The question here is at which biaxial strain in the (0001) plane the density of LiNbO3 (R3c) reaches 4.37 g/cm³, within 0.01 g/cm³. Calculations with RPBE in VASP answer it. Since the calculations can only be done at -1.5, -0.75, 0, +0.75 and +1.5 %, the question really comes down to which of these settings gets closest.

At 0 %, the starting point, the result is 4.28 g/cm³. The current result is too low, and stretching a crystal usually lowers its density. Putting those two together, the next setting to try was −0.75 %. It gave 4.32 g/cm³.

Drawing a straight line through the last two results puts the target at roughly −1.69 %. The closest setting I could use is −1.5 %, and it gives 4.37 g/cm³. That is close enough to 4.37 g/cm³, so no further runs were needed.

Here are the same runs again as a table, in the order they were done.

```
strain (%)  density (g/cm³)
0                      4.28
−0.75                  4.32
−1.5                   4.37
```